Search among crystals that contain gallium for a target minimum direct gap

We require a crystal, from 8 crystals that contain gallium, whose minimum direct gap is 2.137 eV (tolerance 0.030 eV). Each candidate is calculated in turn with GPAW at the HSE06@PBE level. All structures were first relaxed at the r2SCAN level. The following table gives the known mean atomic mass for every candidate.

```json
[
  {"candidate": "SrGa2Te4", "structure": "Cccm", "mean atomic mass (u)": 105.4},
  {"candidate": "Ga3InP4", "structure": "I-42m", "mean atomic mass (u)": 56.0},
  {"candidate": "Ga2AsP", "structure": "Pmn2_1", "mean atomic mass (u)": 61.3},
  {"candidate": "Li3AlGa2Se3S3", "structure": "Cm", "mean atomic mass (u)": 43.4},
  {"candidate": "Ga8GeSnO16", "structure": "P-1", "mean atomic mass (u)": 38.7},
  {"candidate": "Al3Ga3As2P4", "structure": "Pmm2", "mean atomic mass (u)": 47.0},
  {"candidate": "Al3Ga2In3N8", "structure": "Pm", "mean atomic mass (u)": 42.3},
  {"candidate": "GaIn3H12", "structure": "R-3m", "mean atomic mass (u)": 26.6}
]
```

The selection draws on earlier results for crystals that contain gallium, in which a higher mean atomic mass has mostly been accompanied by a smaller minimum direct gap. First candidate: GaIn3H12, giving a minimum direct gap of 2.742 eV. Being too high, this points towards a higher mean atomic mass. The candidate Al3Ga2In3N8, with a mean atomic mass of 42.3 u, gives 2.269 eV. The last two results, joined by a straight line, point to a mean atomic mass of about 46.7 u. Al3Ga3As2P4, with 47.0 u, is the closest remaining candidate and gives 2.202 eV. Since the value is too high, the search moves to a higher mean atomic mass and takes Ga3InP4 (56.0 u), which yields 2.147 eV. This is the crystal sought, and the search ends after four runs.